Selecting one of the niobium-doped crystals by its maximum gap near the Fermi level

Among 12 niobium-doped crystals, we look for a maximum gap near the Fermi level of 3.069 eV. A deviation of up to 0.100 eV is accepted. Candidates are calculated one by one with r2SCAN+D3(BJ)-ATM, using the unnamed plane-wave code.

Each candidate's distance to the site's neighbours has been calculated before. The values are listed below.

| candidate | crystal structure | defect | mean distance to neighbours (Å) |
|---|---|---|---|
| InN | wurtzite | Nb-doped, cell of 36 atoms | 1.97 |
| AlAs | zinc blende | Nb-doped, cell of 54 atoms | 2.54 |
| K3NaSe2O8 | P-3m1 | Nb-doped, cell of 42 atoms | 1.84 |
| SiN2 | Pa-3 | Nb-doped, cell of 48 atoms | 2.08 |
| Hf3TiO8 | P-43m | Nb-doped, cell of 48 atoms | 1.97 |
| Ba2ZrSnO6 | Fm-3m | Nb-doped, cell of 40 atoms | 2.05 |
| HfS3 | P2_1/m | Nb-doped, cell of 48 atoms | 2.57 |
| ZnS | P6_3mc | Nb-doped, cell of 32 atoms | 2.44 |
| CaTa4O11 | P6_322 | Nb-doped, cell of 32 atoms | 1.99 |
| AlN | wurtzite | Nb-doped, cell of 48 atoms | 2.10 |
| LaTaO4 | Cmc2_1 | Nb-doped, cell of 24 atoms | 1.99 |
| GeO2 | Pbcn | Nb-doped, cell of 24 atoms | 2.01 |

Among niobium-doped crystals, earlier results link distance to the site's neighbours and maximum gap near the Fermi level: those with a larger distance to the site's neighbours mostly have a smaller maximum gap near the Fermi level. This helps us pick.

The search begins with Nb-doped HfS3, which gives 1.120 eV. Too low. We move to a smaller distance to the site's neighbours and pick Nb-doped AlN, whose distance to the site's neighbours is 2.10 Å. This gives 2.982 eV. The result is within the tolerance of the target. We have found the crystal.